Goal of this workflow: among 11 point defects in crystals that contain nitrogen, find one whose defect formation energy is within 0.20 eV of -1.25 eV. The candidates are calculated one at a time in UPET at the PET-OMAD-S level.

Earlier calculations give the outward shift of the neighbours of all candidates, collected in the following table.

```
candidate   crystal structure                                               defect  mean outward shift of neighbours (Å)
HfTi2N3                 P-3m1           N vacancy (next to 6 Ti), cell of 23 atoms                                 0.081
NbN                   WC type                          N vacancy, cell of 35 atoms                                 0.006
TaNbN2                   Pmm2    Nb-on-Ta antisite (site 2 of 2), cell of 24 atoms                                 0.014
Zr4Al2CN                P-3m1                    C-on-N antisite, cell of 32 atoms                                 0.008
ZrHf3Ti2N6               C2/m    Ti-on-Hf antisite (site 1 of 2), cell of 24 atoms                                -0.029
HfTi2CN2                 P3m1  N vacancy (next to 3 Hf and 3 Ti), cell of 23 atoms                                 0.048
TaNbCN                    R3m                         Ta vacancy, cell of 27 atoms                                 0.042
ZrTi2N3                 P-3m1           N vacancy (next to 6 Ti), cell of 23 atoms                                 0.077
Al6PN5                   P3m1            N vacancy (site 2 of 5), cell of 35 atoms                                -0.018
Y2AlInN4                  R3m                  Al-on-In antisite, cell of 32 atoms                                -0.117
VMoN2                   P-3m1                   V-on-Mo antisite, cell of 36 atoms                                -0.042
```

The search draws on a trend seen in earlier results for point defects in crystals that contain nitrogen: a larger outward shift of the neighbours mostly comes with a higher defect formation energy. To begin, we calculate the Ta vacancy in TaNbCN and obtain 2.54 eV. Above target. Going to a smaller outward shift of the neighbours, we calculate the V-on-Mo antisite in VMoN2 (-0.042 Å) and get -1.21 eV. Since the value is within the tolerance, this is the crystal the search was meant to find.